# Picking out a crystal of wanted Debye temperature from crystals that contain barium

Among 11 crystals that contain barium, we look for a Debye temperature of 203.31 K within 10.00 K. Candidates are run one after another with PBE in the unnamed code.

From earlier calculations, the volume per atom of every candidate is already known:

| candidate | structure | volume per atom (Å³) |
|---|---|---|
| BaHfSO2 | P4/mmm | 18.4 |
| BaSc4Si3 | P4/mmm | 23.8 |
| Ba2NbRuO6 | Fm-3m | 13.5 |
| Ba2NaRuO6 | Fm-3m | 14.4 |
| BaHfS3 | cubic perovskite | 25.2 |
| BaS2 | C2/c | 30.0 |
| BaSrHfTiO6 | F-43m | 13.5 |
| BaCa5 | C2/m | 45.3 |
| Ba2LaSbO6 | C2/m | 16.5 |
| KBa4P3O | I4/mcm | 30.0 |
| BaNbSbO6 | P312 | 16.2 |

Among crystals that contain barium, a larger volume per atom has mostly gone with a lower Debye temperature in earlier results, and the search uses this as a guide.

We start with BaCa5, which gives 175.29 K.

Below target, so we choose a smaller volume per atom. BaS2 (30.0 Å³) gives 206.89 K.

The search is therefore over: this crystal meets 203.31 K.